**Finding the strain along [111] under uniaxial stress at which GaIn3As4 (P-43m) reaches a set volume per atom**

Using PBE in Quantum ESPRESSO, runs at several settings of strain along [111] under uniaxial stress are made until the volume per atom of GaIn3As4 (P-43m) lies within 0.020 Å³ of 28.069 Å³. The setting must be one of -0.8, 0, +0.8 and +1.6 %, as no other runs are possible.

To begin, +1.6 % is tried, giving 28.345 Å³. So far the result is too high, and stretching a crystal usually gives it more volume. This points to 0 % as the next setting. It gives 28.072 Å³. That result is close enough to the target of 28.069 Å³, and the search stops after two runs.